# Crystals that contain germanium with a given effective electron mass

For 12 crystals that contain germanium, the question is which one has an effective electron mass of 0.62 mₑ within 0.01 mₑ. Runs use PBE+D3(BJ) with VASP, one crystal at a time. All crystal structures are those relaxed with PBEsol before the present runs. For each candidate, the minimum direct gap is known from earlier calculations:

```
candidate	structure	minimum direct gap (eV)
SiGe3O8	R-3	1.7
Si3Ge3N8	C2	3.0
SiGe5N8	I-4	2.2
SiGe2SnO8	Imm2	1.8
ZnCdGeO4	Imma	0.7
Si2GeO6	C222	4.7
Ge2SiN4	R3m	2.0
Si3GeO8	P3	4.8
RbGeI2Br	Cm	0.8
Ge3N4	P31c	2.3
Si3GeO8	C2/m	3.9
SiGe3O8	P2/m	2.2
```

Among crystals that contain germanium, a larger minimum direct gap has mostly gone with a larger effective electron mass in earlier results. The choice of the next candidate relies on this, within crystals that contain germanium only. A first calculation for SiGe2SnO8 yields 0.25 mₑ. This is too low, so a crystal with a larger minimum direct gap is next: Si3GeO8 (P3), with 4.8 eV. It gives 0.62 mₑ. The search stops here, since this crystal meets the target. Total: two runs.